Which biaxial strain in the (001) plane gives the target density in YSc4In3N8 (Pm)

For YSc4In3N8 (Pm), the density is to be brought to 6.29 g/cm³ within 0.01 g/cm³ by choosing the biaxial strain in the (001) plane. Runs use PBEsol in VASP 6.6.1. No setting other than -1.6, -0.8, 0, +0.8 and +1.6 % can be run.

At +1.6 %, the first calculation gives 6.07 g/cm³. So far the result is too low. It is known that stretching a crystal usually lowers its density. The search therefore moves to 0 %, which gives 6.21 g/cm³.

A straight line through the two latest points meets the target at roughly −0.91 %. Next is −0.8 %, the nearest available, giving 6.29 g/cm³. That is within the tolerance, so the search ends here.